### A prescribed volume per atom for Mo4Te3SeS4 (Cm) and the biaxial strain in the (100) plane required to reach it

The following question is considered: at which biaxial strain in the (100) plane is a volume per atom of 20.215 Å³ obtained for Mo4Te3SeS4 (Cm), within 0.040 Å³? It is answered by calculations with SevenNet-l3i5+D3(BJ) in SevenNet 0.13.0. The settings open to calculation are restricted to -1.6, -0.8, 0, +0.8 and +1.6 %.

The search is begun at 0 %, where 20.015 Å³ is obtained. Because the current result is too low and stretching a crystal usually gives it more volume, the search proceeds to +0.8 %. The value found there is 20.231 Å³.

Since this falls within the tolerance, the search is complete, two runs having been made. The setting at which exactly 20.215 Å³ would be reached is estimated by interpolation between the runs as about +0.741 %.